**Finding the strain along [1-100] under uniaxial stress that gives MgIn2S4 (P6_3mc) a chosen transverse strain**

Calculations with r2SCAN+D3(BJ) in VASP are used to find the strain along [1-100] under uniaxial stress at which MgIn2S4 (P6_3mc) has a transverse strain of −0.291 %. A deviation of up to 0.040 % is accepted. Runs can only be done at -1, -0.5, +0.5 and +1 %.

A first run at +0.5 % gives −0.200 %.

So far the result is too high. It is known that a crystal that is stretched in one direction usually shrinks across it. This points to +1 % as the next setting, which gives −0.403 %.

Among the available settings, none hits the target. The results for +0.5 % and +1 % bracket −0.291 %, and these two settings are neighbours. The better of them is +0.5 %, with −0.200 %. By linear interpolation, the target would be reached at roughly +0.72 %.